This entry searches 10 crystals that contain aluminium for one with a minimum direct gap of 0.5 eV, allowing 0.1 eV. I calculate candidates in turn with LDA, using Elk. The structures used here come from earlier relaxations with r2SCAN.

The following table gives the known mean atomic mass for every candidate.

```
candidate	structure	mean atomic mass (u)
AlAgSe2	I-42d	73
TaAlPt	half-Heusler	134
GaAlP2	P-4m2	40
Al3AsP2	Imm2	36
AlInAsP	Pmm2	62
AlGa2As2P	P3m1	58
Al3InN4	Pm-3m	31
AlAs	zinc blende	51
AlSb	zinc blende	74
Al3InAs4	P-43m	62
```

For crystals that contain aluminium, those whose mean atomic mass is higher have mostly had a minimum direct gap that is smaller, according to earlier results. That guides which candidate comes next.

The calculation for Al3AsP2, the first candidate, gives 1.5 eV.

Since the value is too high, a higher mean atomic mass is needed. AlSb has 74 u and gives 1.2 eV.

Too high, so I pick TaAlPt, whose mean atomic mass is higher at 134 u. Its result is 0.5 eV.

With this, the crystal that meets the target of 0.5 eV is found, and the search ends.